The aim was to find the biaxial strain in the (10-10) plane at which the minimum direct gap of YScGa2O6 (P-3m1) reached 3.720 eV, within 0.030 eV. This was determined by calculations with r2SCAN in VASP 6.6.1. The runs were restricted to the following settings: -3, -1.5, 0, +1.5 and +3 %.

The first run, at 0 %, gave 3.585 eV.

The value lay below the target. Since a single run gave no direction, a second was made at +1.5 %, giving 3.429 eV.

From the last two runs, a linear estimate placed the target at roughly −1.3 %. The nearest setting available was −1.5 %, which gave 3.725 eV.

The result lay within the tolerance around the target of 3.720 eV, so no further run was made.